Question: which of 10 films that contain germanium has an ionisation energy of 7.50 eV, within 0.10 eV? The ionisation energy is calculated with PBEsol in CP2K, one candidate at a time. The crystal structures were relaxed beforehand with r2SCAN. Earlier calculations give the following values of the band gap for the candidates.

```
candidate	crystal structure	film	band gap (eV)
GeSnO4(100)	I-4m2	3.9 Å	2.227
Sc2HfGeO7(010)	Cm	8.8 Å	3.909
Ge2SiN4(010)	P2_1/m	7.6 Å	0.950
SiGe2(001)	C2/c	9.7 Å, H-capped	0.898
Ge2Sb2Te5(010)	Cm	12.0 Å	0.509
Si3Ge2(001)	C2/m	10.7 Å, H-capped	1.224
HfGeO4(010)	Cmmm	6.6 Å	2.110
TiNiGe(110)	half-Heusler	11.9 Å	0.162
SiGeO4(001)	P-42_1m	16.7 Å	0.986
Si2GeSnC2(100)	I-4m2	3.5 Å	0.425
```

Among films that contain germanium, a larger band gap mostly goes with a higher ionisation energy, according to earlier results. The choice of the next candidate follows this trend.

1. First, TiNiGe(110) is calculated, giving 4.22 eV.
2. Below target, so the next choice is HfGeO4(010), with a larger band gap of 2.110 eV. It yields 7.45 eV.

This crystal satisfies the tolerance for the target value 7.50 eV, which ends the search after two runs.